Identifying a crystal with a target ionisation energy among films that contain hafnium

Which of 9 films that contain hafnium has an ionisation energy of 8.89 eV, within 0.10 eV? We calculated the ionisation energy with HSE06@PBE in GPAW, one candidate at a time. All structures used here were relaxed beforehand with PBEsol. The band gap of each candidate, known from earlier calculations, is listed in the following table.

| candidate | crystal structure | film | band gap (eV) |
|---|---|---|---|
| Hf3Sn3Te2S10(110) | – | 8 Å, Te at the surface | 1.1 |
| HfGeTe4(110) | Cmc2_1 | 11.5 Å | 1.1 |
| HfSO(001) | P2_13 | 8.4 Å | 3.3 |
| HfGeO4(001) | I4_1/a | 7.8 Å | 5.6 |
| Hf3Si2O10(001) | – | 8 Å, Si at the surface | 5.3 |
| Hf3Se2O4(101) | – | 9 Å, Se at the surface | 2.4 |
| Hf2In2O7(010) | C2/m | 13.5 Å | 4.3 |
| Hf3W2O10(001) | – | 8 Å, W at the surface | 1.4 |
| HfO2(001) | Pbca | 15.1 Å | 5.0 |

The choice of candidates was guided by earlier results for films that contain hafnium, in which a larger band gap mostly goes with a higher ionisation energy.

The first candidate, Hf3Sn3Te2S10(110), gives an ionisation energy of 6.05 eV.

To raise the result, we selected a crystal with a larger band gap: Hf2In2O7(010), at 4.3 eV. Its calculation yields 8.25 eV.

Linear estimation from the two most recent results points to a band gap of about 5.2 eV. Among the remaining crystals, Hf3Si2O10(001), with 5.3 eV, is closest and gave 8.57 eV.

As the result falls short of the target, we turned to a crystal with a larger band gap, namely HfGeO4(001) (5.6 eV), which yields 8.85 eV.

The result lies within the tolerance, and this crystal is therefore the one sought.